### Which share of Te replaced by Se brings MgZnCd2Te4 (I-4) to the target formation energy?

This part looks for the share of Te replaced by Se that gives MgZnCd2Te4 (I-4) a formation energy of -0.698 eV/atom, within 0.010 eV/atom. All runs use PBEsol in VASP. Calculations are only available at the following settings: 0, 25, 50, 75 and 100 %.

The starting point is 75 %, with a result of -0.672 eV/atom.

Too high so far. Since one run gives no direction, we add a run at 50 % and get -0.608 eV/atom.

This went in the wrong direction, so we switch to 100 % on the other side, which gives -0.744 eV/atom.

No available setting meets the target. The neighbouring settings 75 % and 100 % bracket -0.698 eV/atom, yet both miss the tolerance. Of the two, 75 % comes closest at -0.672 eV/atom, and linear interpolation puts the target at about 84 %.